The aim is to find, among 9 films that contain potassium, one with an electron affinity of 1.16 eV, within 0.10 eV. Candidates are calculated one after another with PBE in the unnamed code. Previous calculations provide the band gap for all candidates:

```
candidate	crystal structure	film	band gap (eV)
KYF4(11-20)	–	8 Å, K at the surface	6.398
KCaCO3F(11-20)	P-6m2	5.2 Å	3.840
KAlF4(100)	I-4m2	14.6 Å	6.171
K2SiPbTe4(010)	C2/m	8.4 Å	1.256
KCl(110)	–	11 Å, K at the surface	4.294
KSbO3(11-20)	R-3	8.2 Å	2.195
K3Ag2Cl5(110)	–	11 Å, Ag at the surface	2.296
KYS2(11-20)	R-3m	8.1 Å	2.527
KBiS2(11-20)	R-3m	10.4 Å	1.239
```

In films that contain potassium, as earlier results show, the electron affinity mostly falls as the band gap rises: a larger band gap goes with a smaller electron affinity. This guides the search.

1. The first calculation, for KCaCO3F(11-20), gives 1.73 eV.
2. Since the value is too high, KCl(110) is chosen next for its larger band gap, 4.294 eV. It gives 1.48 eV.
3. Too high. The search moves to a larger band gap and takes KAlF4(100) (6.171 eV). Its result is 2.73 eV.
4. The result for KAlF4(100) moved away from the target, against the rule of thumb. So the band gap is not all that counts. The search goes on. Since the value is too high, KYF4(11-20) is chosen next for its larger band gap, 6.398 eV. It gives 1.23 eV.

This crystal is the one that was looked for, and the search ends after four runs.